## Searching crystals that contain oxygen for a target bulk modulus

The candidates are 9 crystals that contain oxygen, and the target is a bulk modulus of 187.76 GPa, within 3.00 GPa. Calculations with MACE-MPA-0 in MACE 0.3.16 treat them one at a time. The following table collects the formation energy of each candidate from earlier calculations.

| candidate | formation energy (eV/atom) |
|---|---|
| Mg2Zn2CdCuO6 (Cm) | -1.70 |
| MgBi2O6 (Cmmm) | -1.37 |
| SrTi2GeO6 (P4/mmm) | -2.69 |
| Zr3HfO8 (C222) | -3.56 |
| SrZrTeO2 (P4/mmm) | -2.24 |
| Sr3Rh2O7 (I4/mmm) | -1.93 |
| ZnCdSn2O6 (Cm) | -1.60 |
| LaYAl2O6 (R-3) | -3.44 |
| GaCuO2 (R3m) | -1.19 |

Within crystals that contain oxygen, those with a higher formation energy have mostly shown a lower bulk modulus in earlier results, and the selection follows this rule.

1. The first candidate is SrTi2GeO6, with a bulk modulus of 169.45 GPa.
2. Since the result falls short of the target, the next choice is LaYAl2O6, whose formation energy of -3.44 eV/atom is lower. It yields 188.39 GPa.

This crystal meets the target of 187.76 GPa, so the search ends after two runs.